Locating a wanted density among crystals of four elements

The task is to find which of 13 crystals of four elements has a density of 5.1 g/cm³, to within 0.2 g/cm³. Calculations with PBE in CP2K give the density of one candidate at a time. For every candidate, the mean atomic mass is available beforehand and appears in the table below.

| candidate | mean atomic mass (u) |
|---|---|
| In6As4PN (Pmm2) | 86.1 |
| Ti2NbVSi4 (Pmmm) | 44.0 |
| AlGaSbN (Pm) | 58.1 |
| ZrTiGe2O8 (C222) | 34.4 |
| ZrTi2NbSi8 (Amm2) | 42.0 |
| ScAl2FeO6 (P-3m1) | 25.1 |
| AlGaHg2O4 (P-3m1) | 70.2 |
| La2LuAlO6 (Cm) | 57.6 |
| TiRu2MoSi2 (Pmc2_1) | 67.0 |
| TaWSiC (P3m1) | 101.2 |
| LaInPtSi2 (Pmm2) | 101.0 |
| ScInGeTe4 (I-4m2) | 106.1 |
| AlB2PN2 (P3m1) | 17.9 |

Earlier results for crystals of four elements show that those with a higher mean atomic mass mostly have a higher density, and this guides the choice of the next candidate.

1. For the first candidate, AlGaHg2O4, the calculation gives 8.8 g/cm³.
2. Since the value is too high, the search moves to ZrTiGe2O8, whose mean atomic mass is lower at 34.4 u. Its result is 4.7 g/cm³.
3. A linear estimate calls for a mean atomic mass of about 37.9 u. The nearest candidate still untried is ZrTi2NbSi8, at 42.0 u, and its result is 4.6 g/cm³.
4. The result for ZrTi2NbSi8 moves away from the target, against the rule of thumb, so the mean atomic mass is not all that matters. The search goes on. Since the value is too low, the search moves to Ti2NbVSi4, whose mean atomic mass is higher at 44.0 u. Its result is 5.0 g/cm³.

The search therefore ends with this crystal, after four runs.